# Setting the biaxial strain in the (0001) plane for a given band gap of SnSeS (P3m1)

This page records a search for the biaxial strain in the (0001) plane that gives SnSeS (P3m1) a band gap of 0.888 eV, within 0.020 eV. All runs were made with r2SCAN in VASP. The calculations were done on structures that had previously been relaxed with r2SCAN+D3(BJ). Runs may be carried out at -2.4, -1.2, 0, +1.2 and +2.4 %, and at no other settings.

A starting run at 0 % yields 0.714 eV. The value is too low. Since the direction is not yet known, −1.2 % is tried next, and 0.610 eV is obtained. Linear estimation from the last two runs points to about +2.0 %, so +2.4 % is used as the nearest setting. This yields 0.891 eV. This result is accepted, as it falls within the tolerance of the target. The search required three runs.